Target: electron affinity of AsP (single layer) equal to 4.071 eV, within 0.007 eV. The biaxial strain in its plane needed is found from PBEsol calculations in Quantum ESPRESSO. No settings other than -1.5, -0.75, 0, +0.75 and +1.5 % can be run.

A first run at 0 % gives 3.979 eV. This is too low. The direction is not known from one run, so a second run is made at -0.75 %. It gives 4.023 eV. The linear estimate is about -1.57 %. Nearest setting: -1.5 %. Result: 4.068 eV. The result lies within the tolerance of the target, so the search was ended after three runs.

All runs described above are listed below in the order in which they were carried out.

```
strain (%)  electron affinity (eV)
0                            3.979
-0.75                        4.023
-1.5                         4.068
```